Among 15 crystals that contain scandium, one with a density of 6.444 g/cm³, within 0.200 g/cm³, is sought. Calculations use PBEsol in VASP 6.6.1, one candidate per run. The candidates, with their known mean atomic mass:

| candidate | structure | mean atomic mass (u) |
|---|---|---|
| ScAlH6 | P1 | 10 |
| Sc3Al5N8 | Cm | 24 |
| KScS2 | P1 | 37 |
| ScSi | Cmcm | 37 |
| ScWAs3 | cubic perovskite | 91 |
| ScAl7N8 | P3m1 | 22 |
| NaScTe2 | P4/nmm | 81 |
| ScAl2As3 | Imm2 | 54 |
| ScAg | CsCl type | 76 |
| ScGe | Cmcm | 59 |
| ScIn | P4/mmm | 80 |
| ScAl3N4 | Cm | 23 |
| Cs3ScCl6 | Fm-3m | 66 |
| ScBr | rock salt | 62 |
| ScTlH6 | R-3m | 32 |

Earlier results for crystals that contain scandium mostly pair a higher mean atomic mass with a higher density. The next candidate is chosen on that basis. Starting with ScAl7N8, the calculated density is 3.299 g/cm³. ScAg follows, chosen for its higher mean atomic mass of 76 u. Result: 6.554 g/cm³. The result lies within the tolerance, so the search stops at this crystal.